The aim is to find, among 13 crystals that contain niobium, a crystal whose Young's modulus is 114.5 GPa within 10.0 GPa. Each candidate is calculated in turn with PET-OMAD-S in UPET. The table below gives the formation energy of each candidate. All values come from earlier calculations.

```json
[
  {"candidate": "NbGa3", "structure": "I4/mmm", "formation energy (eV/atom)": -0.36},
  {"candidate": "NbReSi4", "structure": "C2/m", "formation energy (eV/atom)": -0.51},
  {"candidate": "NbC", "structure": "rock salt", "formation energy (eV/atom)": -0.63},
  {"candidate": "TaNbB2", "structure": "P4/mmm", "formation energy (eV/atom)": -0.61},
  {"candidate": "TiNbMo2", "structure": "P2/m", "formation energy (eV/atom)": -0.08},
  {"candidate": "Zr2Nb2VN5", "structure": "R3m", "formation energy (eV/atom)": -1.47},
  {"candidate": "TaNbBi2", "structure": "Pc", "formation energy (eV/atom)": 0.36},
  {"candidate": "Nb8As5P3", "structure": "P1", "formation energy (eV/atom)": -0.86},
  {"candidate": "TaNbW2C2N2", "structure": "Pm", "formation energy (eV/atom)": -0.75},
  {"candidate": "YNbV5Sn6", "structure": "Cmm2", "formation energy (eV/atom)": -0.30},
  {"candidate": "HfNbC2", "structure": "P4/mmm", "formation energy (eV/atom)": -0.85},
  {"candidate": "Ta5NbC3", "structure": "P31m", "formation energy (eV/atom)": -0.64},
  {"candidate": "NbWMo2", "structure": "P2/m", "formation energy (eV/atom)": -0.05}
]
```

Earlier results are available for crystals that contain niobium. They show that the Young's modulus mostly falls as the formation energy rises, so a higher formation energy points to a lower Young's modulus. This guides the selection. The first calculation, for Nb8As5P3, gives 210.3 GPa. The value lies above the target. The next choice is NbReSi4, with a higher formation energy of -0.51 eV/atom. It gives 345.9 GPa. Contrary to the expected trend, NbReSi4 lies further from the target. The formation energy alone does not decide the outcome. Since the value is too high, NbWMo2 is taken next for its higher formation energy of -0.05 eV/atom. The result is 232.9 GPa. This result is too high, so the next candidate should have a higher formation energy. It is TaNbBi2, with a formation energy of 0.36 eV/atom, and gives 114.1 GPa. This crystal meets the target within the tolerance. The search is complete.